Which of the crystals of two elements has the wanted volume per atom

Find which of 15 crystals of two elements has a volume per atom within 0.4 Å³ of 26.7 Å³. Each candidate is calculated in turn, using r2SCAN+D4 in the unnamed code.

The mean atomic mass, already known for each candidate, is listed below.

```
candidate	mean atomic mass (u)
SiSe (WC type)	53.53
ZrB2 (P6/mmm)	37.61
TiO2 (I4_1/amd)	26.62
TaN (P6/mmm)	97.48
Ni3Ge (Cu3Au type)	62.18
Cu3N (ReO3 type)	51.16
TiN (rock salt)	30.94
SnSe (rock salt)	98.84
CdS (rock salt)	72.23
KF (rock salt)	29.05
NiGe (Pnma)	65.66
MgO (WC type)	20.15
La2O3 (P-3m1)	65.16
YN (rock salt)	51.46
TaS2 (CdI2 type)	81.69
```

Among crystals of two elements, a higher mean atomic mass has mostly gone with a larger volume per atom in earlier results, and we use this to choose. The calculation for KF, taken first, gives 18.7 Å³. The value is too low. Moving to a higher mean atomic mass, NiGe (65.66 u) gives 13.2 Å³. NiGe does not follow the rule of thumb: its result lies further from the target. Other factors besides the mean atomic mass matter, and we continue. Since the value falls short of the target, we choose a higher mean atomic mass: SnSe (98.84 u), which gives 26.7 Å³. That is close enough to the target, so this crystal is the answer.